Calculations with r2SCAN in the unnamed code are used to identify the share of Ti replaced by Nb that brings the lattice parameter c of Ti2Rh (I4/mmm) to 9.8088 Å, within 0.0020 Å. Only the settings 0, 2.78, 5.56 and 10 % are accessible to calculation.

The first run, at 2.78 %, gives 9.8284 Å. This value is too high, and a single run does not indicate in which direction to proceed. A second run is therefore made at 5.56 %, giving 9.8349 Å. The last step went in the wrong direction. The next run is therefore made at 0 %, on the other side, and gives 9.8076 Å. This agrees with the target within the tolerance, so no further calculation is required.